### Target volume per atom of Rh (fcc): scan over strain along [001] under uniaxial stress

The volume per atom of Rh (fcc) was to be brought to 13.48 Å³, within 0.01 Å³, by choice of the strain along [001] under uniaxial stress. The runs used HSE06 in the unnamed code. No runs were possible between or beyond the listed settings, which were -3, -2, -1 and 0 %.

A first run at -3 % gave 13.34 Å³. The result up to this point was too low, and stretching a crystal usually gives it more volume. The search therefore went on with -1 %, which gave 13.43 Å³. From the last two runs, a linear estimate pointed to about +0.1 %. At 0 %, the nearest setting available, the result was 13.48 Å³. With this the target was reached within the tolerance. The search took three runs in total.